At which pressure does Ta2C (CdI2 type) have a density of 15.141 g/cm³? A deviation of up to 0.020 g/cm³ is accepted. The search uses MACE-MPA-0 calculations run in MACE 0.3.16. Calculations can be performed at 0, 3, 6 and 9 GPa and at no other setting.

A first run at 0 GPa gives 14.978 g/cm³. Status: the value is too low. Known relation: pressure raises the density. Next setting: 6 GPa. Result: 15.269 g/cm³. A straight line through the last two runs reaches the target at about 3.4 GPa. The nearest available setting is 3 GPa. It gives 15.127 g/cm³. The tolerance is met. The search concludes with three runs in total.

The table below lists all runs described above, in the order in which they were made.

```
pressure (GPa)  density (g/cm³)
0                        14.978
6                        15.269
3                        15.127
```